I searched for the biaxial strain in the (100) plane at which the calculated band gap of WMo2TeO12 (P4) equals 2.223 eV within 0.005 eV. All runs used B3LYP in the unnamed plane-wave code. All structures had first been relaxed using r2SCAN. Only a fixed set of settings could be run, namely -2.25, -1.5, -0.75 and 0 %.

A first run at 0 % resulted in 2.191 eV. Since the first result, taken at the outermost setting, was too low, only one direction was left to explore. The next run used -1.5 % and returned 2.252 eV. A straight line through the last two runs reaches the target at about -0.79 %. The nearest available setting is -0.75 %, and it gave 2.221 eV. This is within the tolerance, so the search ended there after three runs.